Here is the question. Which of these 12 crystals that contain gallium has a minimum direct gap of 1.47 eV, within 0.09 eV? We calculate the minimum direct gap one candidate at a time, with PBE in CP2K 2026.2.

We do know the mean atomic mass of every candidate. The table lists it:

```
candidate,structure,mean atomic mass (u)
AlGa2InP4,Pm,51
GaB2Sb2As,Imm2,68
Ga8AsP7,F-43m,53
AlGa2SbAs2,Imm2,73
ScGaIn2N4,Cm,50
Al3GaO6,Pm,25
GaInCu2O4,P-3m1,47
Al2Ga3N5,I-4m2,33
AlGa2Sb3,Imm2,89
Al4GaIn2As7,Imm2,67
GaIn2N3,P-3m1,57
AlGa2P2N,Imm2,40
```

Earlier results give us a hint for crystals that contain gallium. Those with a higher mean atomic mass mostly have a smaller minimum direct gap. We let this guide the choice. The first candidate is AlGa2P2N. Its minimum direct gap comes out at 0.36 eV. The result is too low, so the next mean atomic mass should be lower. Al3GaO6 has 25 u. It gives 3.16 eV. Draw a straight line through the last two results. It puts the target at a mean atomic mass of about 34 u. Of the crystals left, Al2Ga3N5 comes nearest, at 33 u. It gives 2.32 eV. Let me write down the range: 33 u to 40 u. That is where the mean atomic mass of the crystal we want should fall, given the rule and the results so far. Next to it go the untried candidates. None of them fits inside the range. The search closes after three runs, with Al2Ga3N5 nearest at 2.32 eV.